Suppose we want the minimum direct gap of K2Te (antifluorite) to be 2.185 eV, give or take 0.007 eV. What biaxial strain in the (001) plane is needed? Calculations with PBE, using SIESTA, will tell us. Only the following settings are available for the runs: -2, -1, 0, +1 and +2 %.

At -1 %, the first run comes out at 2.266 eV. The value is too high, but with only one run we do not yet know which direction to take. A second run at 0 % gives 2.240 eV. If we draw a straight line through the last two results, it meets the target at roughly +2.1 %. We therefore run at +2 %, the closest available setting, and get 2.138 eV. Using a linear estimate based on the last two runs, the target should lie at about +1.1 %. We try +1 %, the nearest available setting, which gives 2.188 eV. That falls within the tolerance, and the search is complete.